We look for the biaxial strain in the (001) plane at which ZrHf4W3C8 (Cm) has an in-plane stress of 6.973 GPa, within 0.800 GPa, and run SevenNet-0 calculations in SevenNet to find it. A run is possible at -2.4, -1.2, +1.2 and +2.4 %, and at no setting in between or beyond.

Starting at −2.4 %, the calculation gives −8.101 GPa. The value so far is too low. Since more stretching needs more tensile stress, the search moves to +1.2 %, which gives 3.648 GPa. From a linear estimate through the last two points, the target lies near +2.2 %. We take +2.4 %, the nearest setting, and get 7.283 GPa. With this result inside the tolerance, the search is complete.